# Crystals of space group R3m: screening by maximum zone-centre phonon frequency without LO shift

Among 15 crystals of space group R3m, one is sought whose maximum zone-centre phonon frequency without LO shift equals 607.51 cm⁻¹ to within 20.00 cm⁻¹. Candidates are calculated in turn with PET-OMat-S, using UPET.

Listed below is the bulk modulus of each candidate, as found in earlier calculations.

| candidate | bulk modulus (GPa) |
|---|---|
| Mn2CoCuSb2 | 93.60 |
| Hf2Nb2RuN5 | 258.11 |
| Cd4HgTe4Se | 35.43 |
| VGaGeC | 97.81 |
| Co2Pt2SnSb | 118.40 |
| Al4InSb5 | 45.07 |
| Ga2In3P5 | 63.58 |
| Li2V3MnO8 | 113.39 |
| LiSnTeSe | 33.40 |
| TiVMoC2 | 225.33 |
| Li4NiHg2Sn | 47.86 |
| Li5AlAgSn | 35.97 |
| Y2Sc2InN5 | 166.61 |
| MgCoO2 | 117.59 |
| Ti2Pt2SiGe | 158.38 |

For crystals of space group R3m, previous results indicate that the maximum zone-centre phonon frequency without LO shift is mostly higher where the bulk modulus is higher. The choice of the next candidate is based on this trend.

1. Starting with Co2Pt2SnSb, one obtains a maximum zone-centre phonon frequency without LO shift of 180.84 cm⁻¹.
2. A higher bulk modulus is called for, as the last value was too low. For Hf2Nb2RuN5, with a bulk modulus of 258.11 GPa, the calculation gives 610.61 cm⁻¹.

The search thus ends with this crystal, whose value matches the target of 607.51 cm⁻¹ within the tolerance.